**Which of the crystals that contain indium reaches the wanted maximum zone-centre phonon frequency without LO shift**

The question here is which of 11 crystals that contain indium has a maximum zone-centre phonon frequency without LO shift of 654 cm⁻¹, within 10 cm⁻¹. The maximum zone-centre phonon frequency without LO shift was calculated with SevenNet-0+D3(BJ) in SevenNet 0.13.0, for one candidate at a time.

For each candidate, the mean nearest-neighbour distance is already known from earlier calculations, as listed below.

```
candidate,structure,mean nearest-neighbour distance (Å)
Sc2GaInO6,P-6m2,2.044
ScIn3O6,P-3m1,2.132
YScInN3,P3m1,2.306
Ga5In2N7,I-4m2,1.993
AlGa2InO6,P-3m1,1.967
La2ScInO6,R-3,2.149
GaInS2,P6_3mc,2.440
GaInTe2,R3m,2.698
In3BiO6,R3,2.170
AlGa3In2P6,P3m1,2.387
Ga6In2Se5S3,P3m1,2.469
```

For crystals that contain indium, earlier results indicate that the maximum zone-centre phonon frequency without LO shift is mostly lower where the mean nearest-neighbour distance is larger. The choice of candidates follows this trend.

We started with YScInN3, which gives 546 cm⁻¹. This is too low, so the next candidate should have a smaller mean nearest-neighbour distance. We chose La2ScInO6, with a mean nearest-neighbour distance of 2.149 Å, which gives 652 cm⁻¹. That matches the target of 654 cm⁻¹, so this is the crystal sought, found after two runs.